MgZn5S6 (Cm): pressure required for a given lattice parameter a

The aim was to find the pressure at which the lattice parameter a of MgZn5S6 (Cm) reached 13.974 Å, within 0.020 Å. This was determined by calculations with PBE in the unnamed plane-wave code. The runs were restricted to the following settings: 0, 2, 4, 6 and 8 GPa.

Starting at 0 GPa, the calculation returned 14.360 Å. It was known that pressure usually shortens the lattice parameters. As the value was too high, 4 GPa was chosen next, and it gave 14.114 Å. A linear estimate from the last two runs gave about 6.3 GPa, and the calculation was therefore made at 6 GPa, the nearest setting, yielding 14.011 Å. The change was in the right direction but too small. A run further along, at 8 GPa, gave 13.919 Å. The search ended without a matching setting. Between 6 GPa and 8 GPa, which were adjacent, the results bracketed 13.974 Å without either lying within the tolerance. The nearest value, 14.011 Å, belonged to 6 GPa. A straight line through both results crossed 13.974 Å near 6.8 GPa.